We calculate the mean nearest-neighbour distance of 11 crystals of space group F-43m one by one with mBEEF in VASP until one lands within 0.040 Å of 2.795 Å. We have the mean atomic mass for all candidates in advance, as listed here.

| candidate | mean atomic mass (u) |
|---|---|
| TiSiO4 | 23.3 |
| HfInIrRu | 146.7 |
| ZrSiO4 | 30.6 |
| HfTlIrRu | 169.0 |
| NbRuMo2 | 96.5 |
| TiNbMo2 | 83.2 |
| HfSiO4 | 45.1 |
| BaSrZrPdO6 | 51.9 |
| NbVMo2 | 83.9 |
| HfAlIrRu | 124.7 |
| NbWMo2 | 117.2 |

Among crystals of space group F-43m, those with a higher mean atomic mass mostly have a larger mean nearest-neighbour distance, according to earlier results. We use this to choose the next candidate. Starting with HfSiO4, we obtain 1.664 Å. That is too low, so the next candidate has a higher mean atomic mass: HfTlIrRu, at 169.0 u. It gives 2.783 Å. The result lies within the tolerance, so this is the crystal we look for, found after two runs.